We search for the thickness of a film with (100) faces at which the electron affinity of Al2B3As5 (C2) equals 3.73 eV within 0.01 eV, using r2SCAN in GPAW. Runs can only be done at 4.1, 8.2, 12.4 and 16.5 Å. Nothing in between is available.

We start at 4.1 Å and obtain 4.26 eV. With the first run at an extreme setting giving too high a value, there was only one way to go, and 8.2 Å was run next, giving 3.90 eV. The value moved toward the target without reaching it. Going further, to 16.5 Å, gives 3.70 eV. The target lies between the results at 8.2 Å and 16.5 Å, so the next run is at 12.4 Å, between them. It gives 3.73 eV. The target of 3.73 eV is met within the tolerance, and the search finishes after four runs.

All runs from this section appear below in the order of calculation.

| thickness (Å) | electron affinity (eV) |
|---|---|
| 4.1 | 4.26 |
| 8.2 | 3.90 |
| 16.5 | 3.70 |
| 12.4 | 3.73 |